### Identification among crystals that contain silver of a crystal with a given formation energy

The aim is to identify, among 10 crystals that contain silver, one whose formation energy equals 0.2533 eV/atom within 0.0300 eV/atom. Each candidate is calculated separately in VASP 6.6.1 using PBEsol. Each candidate is listed below with its previously known mean atomic mass.

```
candidate    structure  mean atomic mass (u)
AlCd2AgS4        I-42m                  61.0
AlAg              C2/m                  67.4
AlCuAgPd         F-43m                  76.2
K4AgAuP2          C2/m                  65.4
LiAg4F5           R-3m                  53.3
Sr2Ag2SiGe        Pmm2                  81.9
SrAg2SnS4         C2/m                  68.8
In4Ag             C2/m                 113.4
Ta3Ag       Cu3Au type                 162.7
AgSn           WC type                 113.3
```

Earlier results for crystals that contain silver show that those with a higher mean atomic mass mostly have a higher formation energy. This trend guides the choice of the next candidate.

The first candidate is AlAg, whose formation energy comes out as -0.0629 eV/atom. Too low. The search turns to Sr2Ag2SiGe, whose mean atomic mass of 81.9 u is higher, and finds -0.3999 eV/atom. With Sr2Ag2SiGe, the value departs from the target rather than approaching it, so the mean atomic mass cannot be the sole guide. The search is continued. With the value too low, AgSn is chosen next for its higher mean atomic mass of 113.3 u. The calculation returns 0.0766 eV/atom. From the last two results, a linear estimate suggests a mean atomic mass of about 124.9 u. The nearest candidate still available is In4Ag, with a mean atomic mass of 113.4 u. It returns 0.0166 eV/atom. The result for In4Ag moved away from the target, contrary to the rule of thumb, which shows that the mean atomic mass alone does not decide the outcome. The search continues. With the value too low, Ta3Ag is chosen next for its higher mean atomic mass of 162.7 u. The calculation returns 0.2604 eV/atom. With this result inside the tolerance, the crystal sought has been found after five runs.